Here the question is at which pressure the lattice parameter b of HfSi3O8 (Fmm2) comes to 12.9129 Å (within 0.0100 Å). Calculations with PBE in CP2K provide the answer. Runs are available at 0, 1.5, 3 and 6 GPa and at no other settings.

The first run, at 0 GPa, gives 12.9820 Å. The value so far is too high. Since pressure usually shortens the lattice parameters, the next run moved to 1.5 GPa, which gave 12.9123 Å. This is within the tolerance of the target value, so the search ends here after two runs.